## Search among crystals that contain phosphorus for a crystal with a set band gap

Among 11 crystals that contain phosphorus, a crystal with a band gap of 0.471 eV, within 0.060 eV, is sought. Candidates are calculated one after the other with LDA in Quantum ESPRESSO. Prior to these calculations, all structures were relaxed with r2SCAN.

Known values of the mean atomic mass are available for every candidate, as listed here.

```
candidate   structure  mean atomic mass (u)
Ga4As3P         P-43m                 66.83
TaNb3P4          Imm2                 72.95
Hg2Ge2Sb3P         C2                117.84
In7As6P           R3m                 91.73
CrPO4            Cmcm                 24.49
AlInP2          P-4m2                 50.94
Ga5As4P          Imm2                 67.93
AlBPN            P3m1                 20.69
Al5As4P          Imm2                 46.56
Al4AsP3            Pm                 34.47
Ta2NbMoP4        Pmm2                 84.33
```

For crystals that contain phosphorus, it is known from earlier results that a higher mean atomic mass mostly goes with a smaller band gap. Candidates are chosen with this in mind.

A first calculation was made for Hg2Ge2Sb3P, giving 0.000 eV.

The value is too low. The search moves to a lower mean atomic mass. For In7As6P, with 91.73 u, the result is 0.000 eV.

To bring the result up, a candidate with a lower mean atomic mass is needed. The next calculation is for Ga5As4P, with a mean atomic mass of 67.93 u, and gives 0.472 eV.

With this result, the crystal sought is identified, and the search is stopped.